Crystals that contain lithium screened by band gap

The question was which of 11 crystals that contain lithium had a band gap of 4.26 eV, within 0.10 eV. It was answered by HSE06 calculations in VASP, one candidate after another. The crystal structures had been relaxed with PBE before these calculations.

The mean atomic mass of every candidate was already known and is listed below.

```
candidate	structure	mean atomic mass (u)
LiAlS2	P3m1	24.5
Li2TiMoO6	Pmm2	25.4
LiAgS	half-Heusler	49.0
LiAlO2	P6_3/mmc	16.5
LiNbSO	Pm	37.0
Li2TaPO6	P4/m	32.2
Li3AgO3	P4_2/mnm	25.2
Li3NbTe4O12	P1	40.8
Li2TiWO6	R3	34.2
LiScBi2O7	C2	52.9
Li2Al2Se3S	Pm	42.1
```

The choice of the next candidate was guided by earlier results for crystals that contain lithium: in these, a higher mean atomic mass was mostly found together with a smaller band gap.

The search started from LiScBi2O7, which gave 1.93 eV. To raise the value, a lower mean atomic mass was needed. Li2TiWO6, with a mean atomic mass of 34.2 u, came next and gave 4.21 eV. With this, the crystal matching 4.26 eV had been found, after two runs.